**Which share of Se replaced by Te gives InCuSeS (P1) the wanted lattice parameter b**

Here is how I found the share of Se replaced by Te at which InCuSeS (P1) has a lattice parameter b of 6.9758 Å, to within 0.0100 Å. All runs were done with HSE06 in the unnamed plane-wave code. I should add that I can only run the calculations at 0, 25, 50, 75 and 100 % and at nothing in between.

To begin with I tried 25 %, which gave 7.0443 Å. The value was too high. A single run says nothing about the direction, so the second run went to 50 %, where the result was 7.0987 Å. That step went the wrong way, so I tried 0 %, on the other side, which gave 6.9709 Å. Since this lies within the tolerance, the search was complete after three runs.